Calculations at the PBEsol level in the unnamed plane-wave code were used to locate the share of Ge replaced by Si at which PdPtGe (Pm) attains a density of 12.9 g/cm³, to within 0.1 g/cm³. Runs can be carried out only at 0, 33.3, 66.7 and 100 %, with no intermediate settings.

The first run, at 33.3 %, gives 13.5 g/cm³.

This is too high, and since a single run does not show which direction to take, a second run was made at 100 %, giving 12.9 g/cm³. The value is within the tolerance, which ends the search.